**Matching a required elastic constant C12 within crystals of space group Pm-3n**

We search 8 crystals of space group Pm-3n for an elastic constant C12 of 141.21 GPa within 0.70 GPa, running PBE in VASP 6.6.1 on one candidate after another. For each candidate, the volume per atom is known from earlier calculations and appears in the following table.

| candidate | volume per atom (Å³) |
|---|---|
| Mo3Si | 14.77 |
| TiMo3 | 16.03 |
| Nb3Si | 16.67 |
| Ta3Sb | 18.60 |
| Nb3Au | 17.89 |
| Nb3Pt | 17.40 |
| Nb3Sb | 18.52 |
| Ta3Au | 17.97 |

The choice draws on earlier results for crystals of space group Pm-3n: where the volume per atom is larger, the elastic constant C12 is mostly lower.

The first candidate is Ta3Sb, with an elastic constant C12 of 103.32 GPa. Too low. The next choice is Mo3Si, with a smaller volume per atom of 14.77 Å³, and it returns 141.17 GPa. That value meets the target, which identifies this crystal and ends the search.